It is to be found which of 11 crystals of three elements reaches an estimated Vickers hardness of 5.99 GPa to within 0.50 GPa. For this, SevenNet-l3i5+D3(BJ) calculations in SevenNet are run on one candidate at a time. For each candidate, the bulk modulus has been determined in earlier calculations. These values are collected in the table below.

```
candidate  structure  bulk modulus (GPa)
GaIn2Sb3          Cc                  42
Ge3Sn3N8        Imm2                 190
GaAlP2          P3m1                  87
In3As2P           C2                  57
Ga2InP3       P6_3mc                  68
Al4SbAs3          Cm                  63
GaIn5Sb6          Cm                  40
GaInP2          P3m1                  64
Si3Sn3N8        Imm2                 236
Ga3In4As7        R3m                  57
AlInAs2        I-42d                  60
```

The selection is guided by a trend seen in earlier results for crystals of three elements: where the bulk modulus is higher, the estimated Vickers hardness is mostly higher as well.

A first calculation was made for In3As2P, giving 3.79 GPa. To bring the result up, a candidate with a higher bulk modulus is needed. The next calculation is for GaAlP2, with a bulk modulus of 87 GPa, and gives 6.12 GPa. Since this crystal meets the target, it is taken as the result of the search, which required two runs.